At what biaxial strain in the (001) plane does the in-plane stress of TiRh (P4/mmm) equal -5.47 GPa to within 0.40 GPa? This is determined by r2SCAN-L calculations in VASP 6.6.1. The set of permitted settings is restricted to -2, -1, +1 and +2 %.

Starting at +1 %, the result is 1.52 GPa. It is known that more stretching needs more tensile stress. With the present value too high, the next run uses -2 % and gives -5.48 GPa. The result lies within the tolerance, so the search ends here.